**Pressure as a means of setting the mean nearest-neighbour distance of BaAl4 (I4/mmm)**

Using CP2K 2026.2 and PBE+D3(BJ), a series of runs was performed on BaAl4 (I4/mmm) to locate the pressure at which its mean nearest-neighbour distance equals 2.807 Å within 0.003 Å. Results can be obtained at 0, 1, 2 and 4 GPa, but not at intermediate or further settings.

At 4 GPa, the initial calculation yields 2.778 Å.

The result up to this point is too low. Given that pressure usually brings the atoms closer together, the setting 2 GPa is taken next, and it gives 2.807 Å.

This value meets the target within the tolerance, and the search is therefore complete.